We seek the biaxial strain in the (0001) plane at which W4SeS7 (P3m1) attains a mean nearest-neighbour distance of 2.4195 Å, within 0.0006 Å, using GFN1-xTB calculations in tblite. Calculations are, however, available only at -1, -0.5, 0, +0.5 and +1 %, so the answer must be drawn from these settings alone.

The first run, at 0 %, gives 2.4258 Å. −0.5 % is the setting taken next. The reasoning is straightforward: the value is at present too high, and stretching a crystal usually moves its atoms apart. At −0.5 % the calculation gives 2.4226 Å.

Taking the last two results to lie on a straight line gives an estimate of about −0.98 %, and the run is made at the nearest available setting, −1 %. It gives 2.4196 Å. This falls within the tolerance, and the search concludes after three runs.